The question is at which biaxial strain in the (0001) plane the maximum atomic spin moment of MnSe (NiAs type) comes to 3.956 μB, within 0.006 μB. It was answered by calculations with LDA using FLEUR. Prior to these calculations, the structures were relaxed with PBE. Only the values -2, -1, 0, +1 and +2 % can be sampled in the calculations.

A first run was made at +1 % and gave 3.927 μB. As the value was too low and the direction of change was not yet known, a second run was made at 0 %. It gave 3.901 μB. According to a straight line through the two latest results, the target lies at about +2.1 %. At +2 %, the nearest possible setting, 3.954 μB was obtained. With this, the target was reached to within the tolerance after three runs in total.